Choosing among crystals that contain manganese to match a set density

This page records a search among 13 crystals that contain manganese for a density of 4.0 g/cm³, with a tolerance of 0.2 g/cm³. Each candidate is calculated in turn with PBEsol in VASP 6.6.1.

For every candidate, the mean atomic mass is known in advance and is listed below.

| candidate | structure | mean atomic mass (u) |
|---|---|---|
| Mn2Fe5Pt | Amm2 | 73.02 |
| Mn4S5O3 | Pm | 35.67 |
| MnCo6Pt | Fm-3m | 75.45 |
| MnCoRuSi | F-43m | 60.76 |
| MnFe4Co | Pm | 56.21 |
| Mn2Co3Pd | P3m1 | 65.52 |
| Mn5Co4Ni | P4/mmm | 56.91 |
| MnNiC2O6 | R-3 | 23.36 |
| Ca3MnReO7 | I4mm | 39.45 |
| MnGa2O4 | spinel | 36.91 |
| MnNi3 | P4/mmm | 57.75 |
| Mn6ZnAgCN | P4/mmm | 52.89 |
| Mn3O4 | I4_1/amd | 32.69 |

The choice is guided by earlier results for crystals that contain manganese, in which candidates with a higher mean atomic mass mostly have a higher density.

A first calculation, for MnFe4Co, yields a density of 8.6 g/cm³.

The result is too high. Choosing a lower mean atomic mass, we take MnNiC2O6, whose mean atomic mass is 23.36 u, and get 4.1 g/cm³.

That makes this the crystal we were after, and the search is complete.